**ScGe2SbTe5 (P3m1): setting the in-plane stress by means of the biaxial strain in the (0001) plane**

A search was made for the biaxial strain in the (0001) plane at which the in-plane stress of ScGe2SbTe5 (P3m1) equals 0.4 GPa to within 0.1 GPa, using rev-vdW-DF2 as implemented in VASP. Calculations are available only at -1, -0.5, +0.5 and +1 %, so the search is confined to these settings.

At −1 %, the initial run yields −0.9 GPa.
It is known that more stretching needs more tensile stress. As the result so far was too low, the search continued with −0.5 %, yielding −0.4 GPa.
According to a linear estimate from the last two runs, the target lies near +0.30 %. At +0.5 %, the nearest setting available, the calculation yields 0.4 GPa.
This is close enough to the target of 0.4 GPa, and the search ended after three runs.